This section follows a search for the biaxial strain in the (001) plane at which the volume per atom of Sc3InN (Pm-3m) equals 17.02 Å³ within 0.03 Å³, using PBEsol in VASP 6.6.1. It is worth keeping in mind that the runs are limited to a fixed set of settings, namely -1, -0.5, 0, +0.5 and +1 %.

At 0 %, the starting point, the result is 17.27 Å³. As stretching a crystal usually gives it more volume, and the present value is too high, the search moves towards −1 %. With this setting we obtain 17.01 Å³. With this value inside the tolerance, the search is complete after two runs. By interpolation between the runs, exactly 17.02 Å³ corresponds to about −0.962 %.